This section finds the biaxial strain in the (10-10) plane that gives Ti2AlC (P6_3/mmc) a volume per atom of 14.0 Å³. The tolerance is 0.1 Å³. SevenNet-l3i5 calculations in SevenNet are used. Only the settings 0, +1.5, +3 and +4.5 % can be used.

The first run, at +4.5 %, gives 14.8 Å³.

The current result is too high. It is known that stretching a crystal usually gives it more volume. This points to +3 %, which gives 14.5 Å³.

A straight line through the last two runs reaches the target at about +0.5 %. The nearest available setting is 0 %. It gives 14.0 Å³.

The target is met within the tolerance, and the search is complete.